The task: find the biaxial strain in its plane at which InSiTe3 (single layer) has an electron affinity of 4.140 eV, within 0.030 eV. We calculate with TASK in VASP. The structures come from an earlier relaxation with HSE06. The answer has to come from a fixed set of settings, because runs are possible only at -3, -1.5, 0, +1.5 and +3 %.

We begin at 0 %, which gives 4.002 eV. The value lies below the target. A single run gives no direction, so we add a second run at -3 %, which gives 3.761 eV. We fit a straight line to the last two runs and read off about +1.7 %. The run at +1.5 %, nearest to that, gives 4.136 eV. The result matches 4.140 eV within the tolerance, which ends the search.